At which biaxial strain in the (111) plane does the volume per atom of GaAl3As4 (P-43m) come to 22.03 Å³? The tolerance is 0.04 Å³. Runs are done with revPBE+D3(BJ) in CP2K 2026.2. Calculations can be done for -2.25, -1.5, -0.75 and 0 % and for no other settings.

Run 1, at 0 %: 22.29 Å³. Stretching a crystal usually gives it more volume. The value so far is too high. So -0.75 % is tried next. It gives 22.03 Å³. This is close enough. The search is complete after two runs.